# The biaxial strain in the (001) plane needed for a set density of Zr3Hf3O2 (C2)

Search over biaxial strain in the (001) plane for Zr3Hf3O2 (C2), target density 9.99 g/cm³ within 0.03 g/cm³, using PBEsol in VASP. Only -2, -1, 0, +1 and +2 % are available as settings.

The first setting, 0 %, gives 10.25 g/cm³. The value is too high. Since stretching a crystal usually lowers its density, the next setting is +2 %, which gives 9.99 g/cm³. Done: +2 % gives 9.99 g/cm³, close enough to 9.99 g/cm³, in two runs.